# Strain along [110] under uniaxial stress required for a target transverse strain in ZnCu2SiTe4 (I-42m)

The task is to find the strain along [110] under uniaxial stress at which the transverse strain of ZnCu2SiTe4 (I-42m) reaches -0.92 %, within 0.09 %. This is determined by calculations with PBEsol in VASP. Runs are limited to -3, -1.5, +1.5 and +3 %.

The search starts at -1.5 %, with a result of 0.45 %. So far the value is too high. It is known that a crystal that is stretched in one direction usually shrinks across it. The next setting is therefore +1.5 %, which gives -0.46 %.

A straight line through the last two points meets the target at about +3.0 %, so the next run is at +3 %, the nearest available setting. It gives -0.91 %. This meets the target of -0.92 % within the tolerance, and the search stops here.